Here is how I found the biaxial strain in the (001) plane at which W3Mo2 (Fmmm) has a volume per atom of 15.9 Å³, to within 0.1 Å³. All runs were done with PBE in SIESTA. I should add that I can only run the calculations at -3, -2, -1 and 0 % and at nothing in between.

My starting point was 0 %, and the result there was 16.1 Å³. Since the value was too high and stretching a crystal usually gives it more volume, the sensible next step was -1 %. It gave 15.9 Å³. Since this lies within the tolerance, the search was complete after two runs.